## Matching a target net spin moment per atom within crystals of the CsCl type

Sought is a crystal among 8 crystals of the CsCl type whose net spin moment per atom lies within 0.05 μB of 0.55 μB. Calculations use PW91 in SIESTA, one candidate after another.

From earlier calculations, the candidates have the volumes per atom shown in the table.

```
candidate  volume per atom (Å³)
FePt                       14.5
FePd                       14.2
MnZn                       13.3
CoPt                       13.7
TiAu                       17.5
FeCo                       11.6
TiAg                       17.6
FeNi                       11.7
```

For crystals of the CsCl type, earlier results suggest that a larger volume per atom mostly comes with a smaller net spin moment per atom. The candidates are picked with this in mind.

1. For FePd, the first candidate, the calculation gives 1.73 μB.
2. Too high. Next is TiAg, chosen for its larger volume per atom of 17.6 Å³, and it gives 0.54 μB.

The search therefore ends here, after two runs, with the crystal that reaches 0.55 μB.